### Crystals that contain calcium: identification of a crystal with a specified formation energy

A crystal with a formation energy of -0.716 eV/atom (tolerance 0.080 eV/atom) is sought among 9 crystals that contain calcium. Each candidate is calculated in turn, using LDA in CP2K. Values of volume per atom for the candidates are known from earlier calculations and are given in the following table.

| candidate | structure | volume per atom (Å³) |
|---|---|---|
| CaPb | P4/mmm | 27.161 |
| Ca5SeS4 | C2/m | 22.411 |
| Ca3Mg3N4 | C2 | 14.716 |
| Ca5S4O | I4/mmm | 20.355 |
| CaGeO3 | R-3 | 11.257 |
| Ca3ZnO4 | Imm2 | 14.568 |
| CaGe2 | P6/mmm | 22.047 |
| CaGeSnO5 | C2/c | 12.321 |
| CaO2 | I4_1/amd | 16.024 |

Among crystals that contain calcium, earlier results indicate that a larger volume per atom mostly goes with a higher formation energy. The choice of candidates was guided by this.

The first candidate is Ca5S4O. Its formation energy comes out as -2.435 eV/atom. The value falls short of the target. A larger volume per atom is chosen, that of CaPb (27.161 Å³), giving -0.674 eV/atom. This matches the target within the tolerance, and the search ends with this crystal.